# Selecting from crystals that contain hafnium by formation energy

The question here is which of 11 crystals that contain hafnium has a formation energy of −0.56 eV/atom, within 0.10 eV/atom. The formation energy is calculated one candidate at a time with PBEsol in CP2K 2026.2. The following table lists the mean nearest-neighbour distance of each candidate, taken from earlier calculations.

```
candidate	mean nearest-neighbour distance (Å)
HfO2 (P2_1/c)	2.053
ScHfW2Mo2 (Imm2)	2.808
HfAl2W3C2 (P3m1)	2.289
HfSi (NiAs type)	2.701
HfAlTlAs2 (P-4m2)	2.737
HfTaW2Mo2 (Imm2)	2.784
ZrHfO4 (Cmmm)	2.077
Hf3Ti2O10 (I4/mmm)	2.123
ZrHf3O8 (C222)	2.046
Sr2HfSnO6 (I4/m)	2.168
Hf3AlC2 (P6_3/mmc)	2.361
```

Earlier results for crystals that contain hafnium show that those with a larger mean nearest-neighbour distance mostly have a higher formation energy. This guides the choice of the next candidate. The search begins with ScHfW2Mo2. Its calculated formation energy is −0.06 eV/atom. The result lies above the target. We therefore move to a smaller mean nearest-neighbour distance and calculate HfSi (2.701 Å), which yields −0.55 eV/atom. This crystal is the one sought, and the search ends with two runs in total.